Calculations in FLEUR with PW91 give the minimum direct gap of one candidate at a time. The search covers 9 crystals of space group P3m1. The target is 0.74 eV, within 0.06 eV. Each crystal structure was first relaxed with PBEsol, then used in these calculations. We already have the mean atomic mass for all candidates:

| candidate | mean atomic mass (u) |
|---|---|
| GaAlAs2 | 62 |
| MgSiN2 | 20 |
| Zn2SeS | 60 |
| Pb2TeSe | 155 |
| LuScO3 | 54 |
| MgHgSe2 | 96 |
| MgZnCdS3 | 50 |
| Ga3As2P | 65 |
| Al3As2P | 44 |

Earlier results for crystals of space group P3m1 show a trend. Those with a higher mean atomic mass mostly have a smaller minimum direct gap. This guides the choice.

The search begins with Zn2SeS. It gives 1.56 eV. Above target, so the search turns to a higher mean atomic mass. MgHgSe2 has 96 u and gives 0.30 eV. Too low. We move to a lower mean atomic mass and pick Ga3As2P (65 u). The result is 0.79 eV. It meets the tolerance. This crystal is the answer, found after three runs.